Calculations with r2SCAN in GPAW were used to determine the biaxial strain in the (110) plane at which the band gap of Sr2SnO4 (I4/mmm) reaches 3.644 eV, within 0.020 eV. No settings other than -1.6, -0.8, 0, +0.8 and +1.6 % were considered in the calculations.

At +1.6 %, the first run yields 3.366 eV. A value that was too low was obtained in the first run, which used one of the two extreme settings. The remaining candidates all lay on one side, and 0 % was taken next. The result was 3.561 eV.

The target is estimated at about -0.68 % by a straight line through the two latest runs. The nearest setting that can be used is -0.8 %, and it gives 3.646 eV. This value lies within the tolerance, so the search was concluded after three runs.